For RbF (rock salt), the aim is to find the pressure at which the lattice parameter a comes to 5.5357 Å within 0.0100 Å. Calculations with rSCAN, carried out in GPAW, settle the matter. At our disposal are runs at the settings 0, 1, 2 and 3 GPa and at no others, and it is within this set that the answer has to be found.

At 0 GPa, the starting point, the result is 5.6198 Å. It is known that pressure usually shortens the lattice parameters. With the current value too high, this fixes the side on which the search must continue, and the run with 1 GPa returned 5.5636 Å.

Moving on in the same direction, as the last step did not go far enough, we reach 2 GPa, where the calculation gives 5.5153 Å. With 1 GPa and 2 GPa adjacent among the available settings and their results lying on opposite sides of 5.5357 Å, no setting remains that could satisfy the tolerance. The nearest result, 5.5153 Å, comes from 2 GPa. A linear estimate between the two suggests that the target would be met at about 1.6 GPa.